Search for a target band gap in a set of crystals of three elements

This brief records a search among 12 crystals of three elements for a band gap of 0.48 eV (tolerance 0.02 eV). Each candidate is calculated in turn with VASP at the LDA level.

Values of the formation energy, known from earlier calculations, are listed for all candidates below.

| candidate | structure | formation energy (eV/atom) |
|---|---|---|
| Nb3Ga3N8 | P-6 | -0.810 |
| MgGa2As2 | Cmmm | 0.096 |
| Ga2TeSe | P-3m1 | -0.390 |
| Zn2TeSe | R-3m | -0.263 |
| Cu3Ag3Sb2 | Pmm2 | 0.118 |
| HfNbN2 | P3m1 | -1.333 |
| Sc3In2N5 | I4/mmm | -1.346 |
| Ga4SbP3 | P-43m | -0.281 |
| Mg3Hf3Tl2 | Amm2 | -0.009 |
| Sc3InN4 | R-3m | -1.722 |
| Sc2InN3 | I4/mmm | -1.511 |
| MgZrN2 | P3m1 | -1.637 |

For crystals of three elements, previous results indicate that the band gap is mostly smaller where the formation energy is higher. The choice of candidates is guided accordingly. The search starts with Ga4SbP3, and the result is 0.32 eV. The last value being too low, Ga2TeSe follows, with a lower formation energy of -0.390 eV/atom. It returns 0.34 eV. Since the value falls short of the target, the next candidate has a lower formation energy. This is Nb3Ga3N8 (-0.810 eV/atom), which yields 0.47 eV. This crystal therefore meets the requirement, and the search concludes after three runs.